Target: a pressure of 17.1 GPa (tolerance 4.0 GPa) for V (diamond), adjusted through the volume per atom. Method: LDA, VASP 6.6.1. Calculations are available only at 9.916, 14.607, 15.935 and 16.599 Å³.

At 16.599 Å³, the first calculation yields 0.9 GPa. It is known that a smaller volume means a higher pressure. As the value so far is too low, the next run used 15.935 Å³ and yielded 4.8 GPa.

A linear estimate based on the last two runs gives about 13.84 Å³. Of the available settings, 14.607 Å³ is closest. It yields 15.0 GPa. This meets the target within the tolerance, so the search terminates.